Screening of crystals that contain strontium by elastic constant C44

This section searches 10 crystals that contain strontium for an elastic constant C44 of 113 GPa, with a tolerance of 2 GPa. Each candidate is calculated in turn with r2SCAN using the unnamed plane-wave code. The mean nearest-neighbour distance of the candidates, as obtained in earlier calculations, is summarised in the following table.

```
candidate           mean nearest-neighbour distance (Å)
BaSrPCl (P4/mmm)                                  3.151
Sr3Ti2RuO9 (P-3m1)                                2.114
SrCuN (P6_3/mmc)                                  2.371
Sr3MgO4 (P4/mmm)                                  2.306
SrCu2S2 (I4/mmm)                                  2.540
SrCaF4 (P4/mmm)                                   2.406
SrSi2 (R-3m)                                      2.718
SrHg (CsCl type)                                  3.436
SrCd (CsCl type)                                  3.499
SrPdGe3 (I4mm)                                    2.677
```

Among crystals that contain strontium, a larger mean nearest-neighbour distance mostly goes with a smaller value of elastic constant C44, according to earlier results. The search makes use of this. For SrHg, the first candidate, the calculation gives 20 GPa. Because the result is too low, Sr3Ti2RuO9 is calculated next. Its mean nearest-neighbour distance of 2.114 Å is smaller, and it yields 113 GPa. This crystal fulfils the condition, which concludes the search.